Matching a set refractive index: survey of crystals that contain silicon

Which of 9 crystals that contain silicon has a refractive index of 2.614, within 0.040? Candidates are calculated one by one, using PBEsol in VASP.

Values of band gap from earlier calculations are available for all candidates and are given here.

```
candidate          band gap (eV)
ZrSiO4 (I4_1/amd)            4.7
ZnSiO3 (Pnma)                3.7
Zr2HfSiO8 (C2/m)             2.5
SiO2 (P2_13)                 5.7
ZrHfSi2O8 (Imm2)             3.0
ScNbSi2O8 (I-4m2)            3.0
SiGe3C4 (P-43m)              1.6
SiO2 (C222_1)                5.6
ZnSiN2 (R-3m)                2.2
```

For crystals that contain silicon, previous results indicate that the refractive index is mostly lower where the band gap is larger. The choice of the next candidate follows this trend.

The first calculation, for ZrHfSi2O8, yields 2.121. This is below the target, so a crystal with a smaller band gap was chosen next: SiGe3C4, whose band gap is 1.6 eV. It gives 2.791. The last two results, joined by a straight line, point to a band gap of about 2.0 eV. ZnSiN2, with 2.2 eV, is the closest remaining candidate and gives 2.596. This is the crystal sought, and the search ends after three runs.